This section searches 13 crystals that contain bromine for a crystal with a band gap of 0.6 eV, allowing a deviation of 0.1 eV. Calculations with PBE in Quantum ESPRESSO are carried out for one candidate after another.

For each candidate, the mean nearest-neighbour distance has already been calculated. These values are given in the table that follows.

```json
[
  {"candidate": "Bi4SbBrO4 (C2/m)", "mean nearest-neighbour distance (Å)": 2.518},
  {"candidate": "Cs2BrCl (P4mm)", "mean nearest-neighbour distance (Å)": 3.705},
  {"candidate": "ZnCdBrN (R3m)", "mean nearest-neighbour distance (Å)": 2.393},
  {"candidate": "CsTlBr2 (P-3m1)", "mean nearest-neighbour distance (Å)": 3.489},
  {"candidate": "CsCdBr3 (P6_3/mmc)", "mean nearest-neighbour distance (Å)": 3.043},
  {"candidate": "MgVPBr (P4/mmm)", "mean nearest-neighbour distance (Å)": 2.630},
  {"candidate": "ScBr2 (fluorite)", "mean nearest-neighbour distance (Å)": 2.947},
  {"candidate": "KScBr4 (Cmmm)", "mean nearest-neighbour distance (Å)": 2.747},
  {"candidate": "RbPbIBr2 (P4/mmm)", "mean nearest-neighbour distance (Å)": 3.275},
  {"candidate": "Cs2InAuBr6 (Fm-3m)", "mean nearest-neighbour distance (Å)": 3.020},
  {"candidate": "CsRb2Sn3Br9 (P-3m1)", "mean nearest-neighbour distance (Å)": 3.138},
  {"candidate": "Na2YAuBr6 (Fm-3m)", "mean nearest-neighbour distance (Å)": 3.021},
  {"candidate": "MnPBr (Pca2_1)", "mean nearest-neighbour distance (Å)": 2.355}
]
```

Earlier results for crystals that contain bromine show that those with a larger mean nearest-neighbour distance mostly have a larger band gap. This guides the choice of candidates. The search begins with ScBr2, and the calculation gives 0.0 eV. This is too low, so the next candidate should have a larger mean nearest-neighbour distance: CsRb2Sn3Br9, with 3.138 Å. It gives 0.6 eV. That result is within the tolerance, so this is the crystal that was sought.